## Strain along [0001] under uniaxial stress required for a target volume per atom of Zn2SeS (R3m)

The strain along [0001] under uniaxial stress is sought at which Zn2SeS (R3m) has a volume per atom of 20.83 Å³ within 0.01 Å³. Each run is a PBEsol calculation in ABINIT. Runs can be performed at -0.8, 0, +0.8 and +1.6 % and at no other setting.

A first run at 0 % yields 20.75 Å³. So far the value is too low, and stretching a crystal usually gives it more volume. This points to +0.8 %, which gives 20.83 Å³. This meets the target within the tolerance, and no further runs are needed.